At which share of Ba replaced by Ca does the density of Ba3PbO (Pm-3m) reach 5.84 g/cm³, within 0.06 g/cm³? I answer this with PBE calculations in VASP. I can only run the calculations at 0, 33.3, 66.7 and 100 %, so the answer must be picked from these settings.

At 0 %, the first result is 6.16 g/cm³. Too high on the first run, at a setting that cannot be pushed further: so the remaining candidates all lie on one side. The next run uses 66.7 % and gives 5.36 g/cm³.

A straight line through the last two runs reaches the target at about 27 %. The nearest setting available is 33.3 %, and it gives 5.80 g/cm³. This is within the tolerance of the target, so I stop here after three runs.